Using VASP 6.6.1 and r2SCAN, the band gap of 11 crystals that contain aluminium is calculated one candidate at a time until a value of 0.48 eV within 0.05 eV is found. The table below lists the mean nearest-neighbour distance of each candidate, taken from earlier calculations.

| candidate | structure | mean nearest-neighbour distance (Å) |
|---|---|---|
| AlCdAgTe3 | Cm | 2.6764 |
| ScAl2GaSb4 | P4/mmm | 2.8702 |
| Sr4Al3InSn4 | P3m1 | 2.9796 |
| AlGa2As3 | P3m1 | 2.4539 |
| Ba3Al3Si2Ge | R32 | 2.8542 |
| AlGa3Sb2As2 | Pmm2 | 2.5430 |
| YTiAl2O6 | R3 | 1.9522 |
| Zn4AlGaAg2Se8 | Amm2 | 2.4462 |
| Al3P2N | Imm2 | 2.0654 |
| Al3Cu3Ru4 | C2/m | 2.5109 |
| AlCuTe2 | Pmn2_1 | 2.5690 |

For crystals that contain aluminium, earlier results indicate that the band gap is mostly smaller where the mean nearest-neighbour distance is larger. Candidates are chosen accordingly.

The first candidate is Zn4AlGaAg2Se8, with a calculated band gap of 1.43 eV.

With the result too high, Sr4Al3InSn4 is calculated next, as its mean nearest-neighbour distance of 2.9796 Å is larger. The value obtained is 0.00 eV.

A linear estimate from the last two results places the target at a mean nearest-neighbour distance near 2.8006 Å. The closest remaining candidate is Ba3Al3Si2Ge, at 2.8542 Å, which yields 0.00 eV.

A smaller mean nearest-neighbour distance is sought because the last value is too low. The candidate AlCuTe2 (2.5690 Å) is taken and gives 0.47 eV.

This crystal is therefore the one sought, and the search ends after four runs.